This search varies the share of P replaced by As for Au2P3 (C2/m). The target is a distance to the site's neighbours of 2.363 Å, give or take 0.003 Å. The calculations use r2SCAN in VASP 6.6.1. The runs are limited to 0, 5.56, 8.33 and 16.67 %.

The first run, at 8.33 %, gives 2.368 Å. The value is above the target. The direction is not yet known, so a second run follows at 16.67 %. It gives 2.373 Å. The result moved away from the target. Reversing the direction, we run at 0 % and get 2.226 Å. The results at 0 % and 8.33 % bracket the target. So we try 5.56 %, which lies between them. The result is 2.355 Å. Neither 5.56 % nor 8.33 % gives a result within the tolerance. Their results lie on either side of 2.363 Å. Of the two, 8.33 % comes closer, with 2.368 Å. A straight line through both results meets the target at about 7.3 %.